Worked example: tuning the volume per atom of Co2NiRuSi8 (P4/mmm) through the pressure

The task in this exercise is to find the pressure that brings the volume per atom of Co2NiRuSi8 (P4/mmm) to 12.888 Å³, to within 0.030 Å³, using PBEsol as implemented in VASP 6.6.1. Calculations are available only at the following settings: 0, 2, 4, 6 and 8 GPa.

Starting at 0 GPa, the calculation yields 13.175 Å³.

The value so far is too high. Because pressure lowers the volume per atom, the next setting should lie on the side this indicates, so we try 2 GPa. It gives 13.037 Å³.

From a linear estimate based on the last two results, the target lies near 4.2 GPa. At 4 GPa, the closest setting, the result is 12.905 Å³.

That value lies close enough to the target of 12.888 Å³, and the search stops after three runs.